### A chosen minimum direct gap sought among crystals of three elements

A crystal with a minimum direct gap of 3.533 eV, within 0.100 eV, was sought among 12 crystals of three elements. The minimum direct gap was calculated for one candidate after another with HSE06@PBE in GPAW. Before these calculations, the structures were relaxed with PBE. The candidates are listed below together with their mean atomic mass, known from before.

```
candidate         mean atomic mass (u)
RbIO3 (R3m)                       52.1
TaBiO4 (Cmc2_1)                   75.7
Rb3NbO8 (I-42m)                   39.8
ZnCdTe2 (I-42d)                  108.2
Sr2BrN (R-3m)                     67.3
SrMgCl4 (P4/mmm)                  42.3
Hf3GeO8 (Pmmm)                    61.3
ZrCdN2 (R-3m)                     57.9
MgZn5Te6 (Cm)                     93.1
ZnSnO2 (R3m)                      54.0
CsRbH2 (R-3m)                     55.1
Mg2SiO4 (I4/mmm)                  20.1
```

Earlier results for crystals of three elements show that those with a higher mean atomic mass mostly have a smaller minimum direct gap, and this was used to guide the choice of candidates.

The search was started with Rb3NbO8, which gave 5.245 eV. The result exceeded the target, and Sr2BrN, whose mean atomic mass was 67.3 u, was chosen for its higher mean atomic mass. It gave 2.967 eV. From a straight line through the last two results, a mean atomic mass of about 60.5 u would be needed. Hf3GeO8, with 61.3 u, is the closest of those left and gave 3.059 eV. Too low, so the search moved to a lower mean atomic mass, choosing RbIO3 at 52.1 u. It gave 3.850 eV. A linear estimate from the last two results places the target at a mean atomic mass of about 55.8 u. The nearest remaining candidate is CsRbH2, at 55.1 u, which gave 3.485 eV. The target of 3.533 eV is met within the tolerance, so this crystal is the one that was sought.